Calculations with PBE in CP2K are used to determine the biaxial strain in the (010) plane at which ZnCdSeS (Cm) has a minimum direct gap of 0.809 eV, within 0.020 eV. Calculations are available only at -3, -1.5, 0, +1.5 and +3 %, so the question can be answered only for these settings.

A first calculation is made at -3 % and gives 1.129 eV.
Because the opening run at the extreme end of the range already produced a value above the target, the search could move in one direction only. At 0 % the result was 0.965 eV.
A linear estimate based on the last two results gives about +2.9 %. At +3 %, the nearest available setting, the value is 0.631 eV.
The last two runs, joined by a straight line, point to roughly +1.4 %. Since +1.5 % is the nearest setting available, it is calculated next and gives 0.804 eV.
The result is close enough to the target value of 0.809 eV, so the search ends after four runs.